We search 12 crystals that contain arsenic for a band gap of 1.38 eV, within 0.09 eV. One candidate is calculated at a time, with HSE06 in VASP. Before these calculations, all structures had been relaxed with PBEsol. The table lists the mean atomic mass of each candidate. These values are already known.

```json
[
  {"candidate": "Al3InSb2AsP (Cm)", "mean atomic mass (u)": 68.15},
  {"candidate": "Al2InAsP2 (P3m1)", "mean atomic mass (u)": 50.94},
  {"candidate": "GaIn3As2P2 (R3m)", "mean atomic mass (u)": 78.25},
  {"candidate": "NaMnAs (P4/nmm)", "mean atomic mass (u)": 50.95},
  {"candidate": "Ba2TaAsO6 (Pmm2)", "mean atomic mass (u)": 62.65},
  {"candidate": "BaCa2As2 (Cmc2_1)", "mean atomic mass (u)": 73.47},
  {"candidate": "Ca4As2O (I4/mmm)", "mean atomic mass (u)": 46.59},
  {"candidate": "Ca6As2Br3Cl3 (Pmmm)", "mean atomic mass (u)": 52.60},
  {"candidate": "Al3As2P (I-4m2)", "mean atomic mass (u)": 43.63},
  {"candidate": "In4AsP3 (R3m)", "mean atomic mass (u)": 78.39},
  {"candidate": "ZnGeAs2 (I-42d)", "mean atomic mass (u)": 71.96},
  {"candidate": "KHgAs (P6_3/mmc)", "mean atomic mass (u)": 104.87}
]
```

The search relies on a rule for crystals that contain arsenic. From earlier results, those with a higher mean atomic mass mostly show a smaller band gap.

First we calculate BaCa2As2. The band gap is 1.28 eV. Too low. We pick a candidate with a lower mean atomic mass, ZnGeAs2 (71.96 u). The result is 1.07 eV. ZnGeAs2 goes the wrong way. The mean atomic mass alone does not decide the result. We continue. As the value falls short of the target, a crystal with a lower mean atomic mass is chosen next. This is Ba2TaAsO6, at 62.65 u, and the result is 0.00 eV. The result for Ba2TaAsO6 does not follow the rule of thumb. So mean atomic mass does not explain everything. The search continues. Since the result is below the target, I picked a crystal with a lower mean atomic mass, Al3As2P with 43.63 u, and got 2.14 eV. A straight line through the last two results points to a mean atomic mass of about 50.38 u. So Al2InAsP2, with 50.94 u, is next. This gives 1.39 eV. This is the one that was looked for. The search stops after five runs.